Candidates from a set of 14 crystals that contain zirconium are calculated one at a time with PET-OMat-S in UPET, until one shows a Debye temperature of 300 K within 10 K.

We list the known mean atomic mass of all candidates below.

```
candidate    structure  mean atomic mass (u)
ZrFe2Ge2        I4/mmm                 69.63
ZrZnAl2N4           Pm                 33.32
ZrTaC2            R-3m                 74.05
ZrAl3           I4/mmm                 43.04
ZrHf5N6          P-3m1                 88.98
Zr2Hf2CN3         C2/m                 74.18
LiZrSiP         P4/nmm                 39.31
ZrHf3O8           P2/m                 62.89
ZrWC              P3m1                 95.69
ZrCu2PbSe4          Pm                 92.67
ZrHfVN3           P3m1                 60.45
ZrHfNbNiSi4         Pm                 66.71
ZrZn         CsCl type                 78.30
ZrHf2WO8         P-4m2                 63.34
```

We rely on earlier results for crystals that contain zirconium, in which a higher mean atomic mass mostly accompanies a lower Debye temperature, to select among the candidates.

Starting with ZrHfNbNiSi4, we find a Debye temperature of 397 K. To bring the value down, we select ZrZn, whose mean atomic mass of 78.30 u is higher, and obtain 296 K. This crystal is the one sought, and the search ends.